### Matching a target Young's modulus within crystals that contain lanthanum

Which of these 12 crystals that contain lanthanum has a Young's modulus of 152.7 GPa, within 5.0 GPa? I calculate the Young's modulus one candidate at a time, with SevenNet-l3i5 in SevenNet.

From previous calculations, the candidates have the following mean nearest-neighbour distances:

| candidate | mean nearest-neighbour distance (Å) |
|---|---|
| CaLaRu2O6 (Fm-3m) | 2.15 |
| LaFe3Si2 (P6/mmm) | 2.48 |
| LaRu3Pb2 (P6/mmm) | 2.86 |
| LaN (rock salt) | 2.65 |
| La4Se3SO2 (Pmc2_1) | 2.62 |
| LaAuO3 (cubic perovskite) | 2.25 |
| LiLaTa2O6 (P4/mmm) | 2.17 |
| LaYTa2O8 (P2) | 2.01 |
| NaLaHf2O6 (P4/mmm) | 2.21 |
| Ca3La3Pb2 (R-3m) | 3.59 |
| La2ScGaO6 (Fm-3m) | 2.13 |
| La2ScIn9 (P-3m1) | 3.22 |

Among crystals that contain lanthanum, a larger mean nearest-neighbour distance has mostly gone with a lower Young's modulus in earlier results. This guides my choice.

I start with LaAuO3. Its Young's modulus comes out at 118.3 GPa. That is below the target. Next is LaYTa2O8, with a smaller mean nearest-neighbour distance of 2.01 Å. Result: 150.2 GPa. This crystal fits, which ends the search.